# Screening crystals of three elements for a target band gap

Among 14 crystals of three elements, I looked for one with a band gap of 0.656 eV within 0.100 eV, calculating the band gap with PBEsol+D3(BJ) in GPAW 26.7.0 for one candidate at a time. The structures used here had been relaxed with PBEsol in advance.

The following table lists the mean atomic mass, already known for every candidate.

```
candidate         mean atomic mass (u)
RbTlO (P4/nmm)                  101.95
Ba4As2O (I4/mmm)                102.17
Ca2PI (R-3m)                     59.51
LiGaTe2 (I-42d)                  82.97
Ga2CO (P3m1)                     41.86
Ga3AlN4 (Amm2)                   36.52
Ga2SbN (Pm)                      68.80
Si2GeN4 (Imma)                   26.40
ZnBeS2 (P3m1)                    34.63
AlGaO3 (Cm)                      28.94
LiLaBi2 (P4/nmm)                140.95
Zn5TeSe4 (Imm2)                  77.04
Ge2N2O (Imm2)                    37.85
AuBiTe2 (P3m1)                  165.29
```

I chose candidates using a trend seen in earlier results for crystals of three elements: those with a higher mean atomic mass mostly have a smaller band gap.

The first candidate was AuBiTe2, for which I obtained a band gap of 0.000 eV. With the result too low, I selected LiLaBi2, which has a lower mean atomic mass of 140.95 u. It yielded 0.000 eV. The result lies below the target, which calls for a lower mean atomic mass. I took RbTlO, at 101.95 u, and its calculation gave 0.690 eV. This crystal is therefore the one I was looking for.